I look among 8 crystals of space group R-3m that contain selenium for one with a minimum direct gap of 1.8 eV, within 0.1 eV. Each candidate is calculated separately with HSEsol in VASP. I took crystal structures that had already been relaxed with PBEsol. I list the known mean atomic mass for each candidate here.

```
candidate  mean atomic mass (u)
NaInSe2                   73.94
RbLaSe2                   95.58
ScTlSe2                  101.82
Pb5Te4Se                 162.54
NaYbSe2                   88.50
Pb2SeS                   131.36
AgBiSe2                  118.70
MgZnSe2                   61.91
```

Among crystals of space group R-3m that contain selenium, earlier results show that a higher mean atomic mass mostly comes with a smaller minimum direct gap. So I use the mean atomic mass to decide which candidate to try. The first candidate is RbLaSe2, and its minimum direct gap comes out as 3.3 eV. This is too high, so I take a crystal with a higher mean atomic mass next: Pb2SeS, whose mean atomic mass is 131.36 u. It gives 0.6 eV. I draw a straight line through the last two points and read off a mean atomic mass of about 115.46 u. Among those left, AgBiSe2 (118.70 u) is nearest, and I get 1.2 eV. The last two results, joined by a straight line, point to a mean atomic mass of about 106.04 u. I pick ScTlSe2, the nearest remaining candidate with 101.82 u, which gives 1.8 eV. So this crystal is the one I wanted, and I stop here.